At what thickness of a film with (110) faces does the surface energy of PbSe (rock salt) reach 0.51 J/m², within 0.01 J/m²? We answer this with calculations using LDA in VASP. Only the following settings are available for runs: 4.4, 8.7, 13.1 and 17.4 Å.

The first run, at 13.1 Å, gives 0.49 J/m².

Too low, but a single point says nothing about the slope. We therefore run at 17.4 Å, which gives 0.51 J/m².

We have reached the target of 0.51 J/m² within the tolerance, which ends the search.